### Finding the biaxial strain in the (001) plane that gives KLaSn2O6 (P4/mmm) the wanted mean nearest-neighbour distance

Problem: at which biaxial strain in the (001) plane does the mean nearest-neighbour distance of KLaSn2O6 (P4/mmm) reach 2.192 Å, to within 0.001 Å? We answer this with r2SCAN calculations in GPAW. Keep in mind that calculations are available only at 0, +0.8, +1.6 and +2.4 %, so the answer has to be one of these settings.

Starting at 0 %, we find 2.179 Å. So far the result is too low. Recall that stretching a crystal usually moves its atoms apart. Following that, we try +0.8 % next and obtain 2.185 Å. From the last two runs, a linear estimate gives roughly +1.73 %. The closest available choice is +1.6 %, where we find 2.191 Å. This meets the target of 2.192 Å within the tolerance, so no further runs are needed.